# Crystals that contain cadmium: a search by bulk modulus

Which of 11 crystals that contain cadmium has a bulk modulus of 51 GPa, within 1 GPa? I calculate the bulk modulus with PET-MAD-S 1.6 in UPET, one candidate at a time.

For each candidate, the mean nearest-neighbour distance is known from earlier work, and I collect the values in the following table.

```
candidate     structure  mean nearest-neighbour distance (Å)
CaCd2Sb2          P-3m1                                2.946
Cd4Se3S           P-43m                                2.597
CdCu2SnSe2S2       Amm2                                2.390
Zn2CdHg2S5         Imm2                                2.416
HgCdSe2          Pmn2_1                                2.660
MgZn2CdS4         P-42m                                2.385
CdSiAs2            P3m1                                2.407
Cd2PbSe3          P-3m1                                2.885
Cd4Hg3Te6Se         R3m                                2.801
MgCdSn2O6            R3                                2.065
CdAuSn2           P-3m1                                2.851
```

In earlier results for crystals that contain cadmium, the mean nearest-neighbour distance and the bulk modulus mostly move in opposite directions: a larger mean nearest-neighbour distance usually means a lower bulk modulus. I let this guide the search.

I begin the search with Zn2CdHg2S5 and obtain 62 GPa. Since the value is too high, I move to Cd4Se3S, whose mean nearest-neighbour distance is larger at 2.597 Å. The result is 51 GPa. This is the crystal I was looking for, so the search ends after two runs.